Selection by volume per atom within a set of crystals of space group Cmmm

We look for a crystal among 16 crystals of space group Cmmm whose volume per atom is 11.46 Å³, to within 0.70 Å³. Each candidate is calculated in turn, using r2SCAN in VASP.

The table below lists the mean atomic mass of each candidate, which is already known.

```
candidate	mean atomic mass (u)
BeTe	68.31
HfMo	137.22
TiSi	37.98
C	12.01
Ge	72.63
Ca3MgF8	24.71
Ba	137.33
SiSn3O8	42.68
CaCd3F8	44.11
TiAl2	33.94
BaTiO3	46.64
AlNi	42.84
Mg3CdTe4	86.97
Mg3CdF8	28.11
NbRu	96.99
H	1.01
```

Earlier results indicate a rule for crystals of space group Cmmm. Those with a higher mean atomic mass mostly show a larger volume per atom. The search relies on this rule.

The calculation for CaCd3F8 comes first. It yields 13.21 Å³.

Too high, so we move to a lower mean atomic mass. The candidate is SiSn3O8, at 42.68 u. The calculation yields 10.94 Å³.

This crystal meets the requirement. The search ends after two runs.